The question was which of 12 crystals that contain germanium had a formation energy of -0.2127 eV/atom, within 0.0400 eV/atom. The formation energy was calculated with PBEsol in the unnamed code, one candidate at a time. Values of the volume per atom, known for each candidate from earlier work, are given in the table below.

| candidate | volume per atom (Å³) |
|---|---|
| Ti2TaPd3Ge3 (Amm2) | 15.3 |
| Sc2Ge (P6_3/mmc) | 19.0 |
| BaCuGe3 (I4mm) | 20.5 |
| AgGeAs (P4_2/mmc) | 21.9 |
| SrMgGe (P-6m2) | 27.5 |
| Ge2BiSb3Te5Se3 (Cm) | 29.9 |
| Cd2Ge2Sb3P (C2) | 28.5 |
| Ga4GeSn3 (I-42m) | 21.5 |
| Zr4Hf2Ni3Pt3Ge6 (P-4m2) | 17.8 |
| Ni2Pt2Si3Ge (Pm) | 13.7 |
| Zn2GeO3 (P3m1) | 13.1 |
| VWGe4 (P4/mmm) | 14.6 |

For crystals that contain germanium, earlier work had found that the formation energy tended to be higher when the volume per atom was larger. This served as a guide in choosing candidates.

The first candidate was BaCuGe3, whose formation energy came out at -0.4194 eV/atom. The value lay below the target. The next candidate therefore had a larger volume per atom: AgGeAs, with 21.9 Å³, which gave 0.3505 eV/atom. By a linear estimate through the last two results, the target lay at a volume per atom of about 20.9 Å³. Of those not yet calculated, Ga4GeSn3, at 21.5 Å³, came closest. It gave 0.0532 eV/atom. After three runs, the search was brought to a close with no crystal found. The results gathered up to that point, read according to the guiding rule, placed the volume per atom of the sought crystal between 20.5 Å³ and 21.5 Å³. No remaining candidate had a value in that interval, and the closest result had been -0.4194 eV/atom for BaCuGe3.